The lattice parameter a of Si2Sn (Cm) was to be brought to 17.4332 Å, within 0.0400 Å, by choosing the share of Sn replaced by C. Each run used r2SCAN in VASP. Runs were possible only at 0, 8.33, 12.5 and 25 %.

At 0 %, the first run gave 17.9257 Å.

Since the opening run sat at the edge of the available settings and came out too high, only one direction was left to search. 12.5 % followed and returned 17.4427 Å. The result fell inside the tolerance, so no further runs were made. The search took two runs.